For YCuO2 (P6_3/mmc), we look for the strain along [0001] under uniaxial stress that brings the birefringence to -0.1698, within 0.0010. Each setting is calculated with r2SCAN, using the unnamed plane-wave code. The calculations are limited to -1.6, -0.8, 0 and +0.8 %, and no other settings are possible.

At 0 % the result is -0.1559.

Too high. One run alone does not tell which way to move, so a second run follows at -1.6 %, giving -0.1692.

That is close enough to the target -0.1698, and the search ends after two runs.